**Which biaxial strain in the (111) plane gives PbF2 (fluorite) the maximum zone-centre phonon frequency without LO shift we want?**

At which biaxial strain in the (111) plane does the maximum zone-centre phonon frequency without LO shift of PbF2 (fluorite) reach 256.25 cm⁻¹, within 0.80 cm⁻¹? We answer this with PBEsol calculations in Quantum ESPRESSO. You can only run the calculation at the following settings: -3, -1.5, 0, +1.5 and +3 %.

The calculation at 0 % comes out at 249.08 cm⁻¹.

The value lies below the target, and one run alone does not show the direction. So we also calculate at -3 % and get 263.77 cm⁻¹.

A linear estimate based on the last two runs points to about -1.5 %. We take the nearest available setting, -1.5 %, which gives 256.53 cm⁻¹.

The result is within the tolerance, and the search is finished after three runs.